## Looking through sheets that contain sulfur for a crystal with a given electron affinity

The task is to find, among 10 sheets that contain sulfur, a crystal with an electron affinity of 4.9 eV, within 0.1 eV. Each candidate is calculated in turn with HSE06 in VASP. We took structures that had already been relaxed with PBEsol.

The table below lists the band gap for every candidate, taken from earlier calculations.

| candidate | band gap (eV) |
|---|---|
| Zr8Te3SeS12 | 0.53 |
| WMo2Te2S4 | 2.05 |
| ZrSnSe3S | 0.44 |
| WMo3S8 | 2.31 |
| Zr2TiSnSe3S5 | 0.64 |
| WMo2S6 | 2.23 |
| Bi2S3 | 1.73 |
| ZrHf2SeS5 | 1.81 |
| CrPS4 | 2.16 |
| Sb2As2Te5S | 0.75 |

Earlier results give us a hint for sheets that contain sulfur. Those whose band gap is larger mostly have an electron affinity that is smaller, so we pick candidates with that in mind.

The search begins with ZrSnSe3S, which gives 6.1 eV. That is too high, so the next candidate should have a larger band gap: Bi2S3, with 1.73 eV. It gives 5.1 eV. From a straight line through the last two points, the target should sit at a band gap of about 1.99 eV. WMo2Te2S4, at 2.05 eV, is the closest one left and gives 3.5 eV. Drawing a straight line through the two latest results suggests a band gap of about 1.77 eV. The closest remaining candidate is ZrHf2SeS5 (1.81 eV), which gives 4.9 eV. That lies close enough to 4.9 eV, so this is the crystal the search was meant to find.